## Selection by formation energy from crystals that contain bismuth

I ask which of 11 crystals that contain bismuth has a formation energy of −2.020 eV/atom, within 0.100 eV/atom, and calculate the formation energy for one candidate at a time with LDA in VASP.

The volume per atom of each candidate is known from earlier calculations and is listed below.

| candidate | structure | volume per atom (Å³) |
|---|---|---|
| ScBiTe2Se | R3m | 28.0 |
| InBi | zinc blende | 36.8 |
| Bi3SbTe4S2 | Cm | 29.5 |
| Bi2SbTe3 | P-3m1 | 30.7 |
| LiTi2BiO6 | R3 | 11.0 |
| V6BiN2 | P312 | 13.1 |
| Al2BiAs | P3m1 | 26.6 |
| LiLaBi2O7 | I-4m2 | 14.5 |
| NaLi2Bi | Heusler | 19.6 |
| La2TiBiO6 | Fm-3m | 14.1 |
| Pb2Bi2Se5 | P-3m1 | 27.5 |

In earlier results for crystals that contain bismuth, crystals with a larger volume per atom mostly had a higher formation energy. I rely on this when picking the next candidate.

LiTi2BiO6 comes first and gives −2.816 eV/atom.

The value falls short of the target. Next comes NaLi2Bi, with a larger volume per atom of 19.6 Å³, and it gives −0.567 eV/atom.

A linear estimate from the last two results places the target near a volume per atom of 14.0 Å³. The closest remaining candidate is La2TiBiO6 (14.1 Å³). It gives −2.754 eV/atom.

Drawing a straight line through the two latest results, I expect the target at a volume per atom of roughly 15.9 Å³. Among those left, LiLaBi2O7, at 14.5 Å³, is nearest, and I obtain −1.850 eV/atom.

The search ends without a match. From the results so far and the rule that guided the search, the wanted crystal should have a volume per atom between 14.1 Å³ and 14.5 Å³, but none of the untried candidates falls in that range. The closest result was that of LiLaBi2O7, at −1.850 eV/atom.